# Picking a crystal from films with (110) faces by its ionisation energy

Which of these 13 films with (110) faces has an ionisation energy of 6.9 eV, within 0.1 eV? I calculated the ionisation energy with PBE0@PBE in GPAW, one candidate at a time. Before these calculations, the structures had been relaxed with PBEsol.

I collected the band gap of the candidates from earlier calculations in this table:

```json
[
  {"candidate": "Cd2As2O7(110)", "crystal structure": "–", "film": "11 Å, O at the surface", "band gap (eV)": 4.5},
  {"candidate": "GaN(110)", "crystal structure": "zinc blende", "film": "6.4 Å", "band gap (eV)": 3.5},
  {"candidate": "In2Se3(110)", "crystal structure": "Imm2", "film": "7.7 Å", "band gap (eV)": 3.0},
  {"candidate": "BN(110)", "crystal structure": "–", "film": "8 Å, B at the surface", "band gap (eV)": 4.6},
  {"candidate": "SiS2(110)", "crystal structure": "I-42d", "film": "13.3 Å", "band gap (eV)": 4.3},
  {"candidate": "AlAs(110)", "crystal structure": "–", "film": "8 Å, As at the surface", "band gap (eV)": 2.4},
  {"candidate": "GaInP2(110)", "crystal structure": "Pmn2_1", "film": "7.1 Å", "band gap (eV)": 2.2},
  {"candidate": "GaAlN2(110)", "crystal structure": "P4/mmm", "film": "18.6 Å", "band gap (eV)": 2.7},
  {"candidate": "ZnS(110)", "crystal structure": "zinc blende", "film": "15.1 Å", "band gap (eV)": 4.3},
  {"candidate": "HfSiO4(110)", "crystal structure": "I4_1/amd", "film": "9.3 Å", "band gap (eV)": 7.1},
  {"candidate": "InN(110)", "crystal structure": "–", "film": "11 Å, In at the surface", "band gap (eV)": 1.4},
  {"candidate": "GaP(110)", "crystal structure": "zinc blende", "film": "11.5 Å", "band gap (eV)": 2.4},
  {"candidate": "BAs(110)", "crystal structure": "zinc blende", "film": "10.1 Å", "band gap (eV)": 1.8}
]
```

For films with (110) faces, earlier results point to a pattern: a larger band gap usually comes with a higher ionisation energy. That is what I went by here. I started with GaAlN2(110), which gives 5.5 eV. That is too low, so next is a crystal with a larger band gap: SiS2(110), with 4.3 eV. It gives 7.9 eV. From a linear estimate over the last two runs, the band gap should be about 3.6 eV. The closest remaining candidate is GaN(110) at 3.5 eV, which gives 7.1 eV. By a straight line through the two latest results, the target lies near a band gap of 3.3 eV. So next is In2Se3(110), at 3.0 eV: 6.9 eV. Done: In2Se3(110) gives 6.9 eV, which is within tolerance, after four runs in total.